**Strain along [010] under uniaxial stress and the volume per atom of B2PN (Cm)**

Target: a volume per atom of 9.927 Å³ ± 0.009 Å³ for B2PN (Cm). Setting varied: strain along [010] under uniaxial stress. Method: GFN1-xTB in tblite 0.8.0. Runs are available only at -1.5, -0.75, 0, +0.75 and +1.5 %.

We begin at 0 % and obtain 9.828 Å³. The last result is too low. Given that stretching a crystal usually gives it more volume, the search continues with +1.5 %. The result there is 9.921 Å³. This is within the tolerance, and the search ends.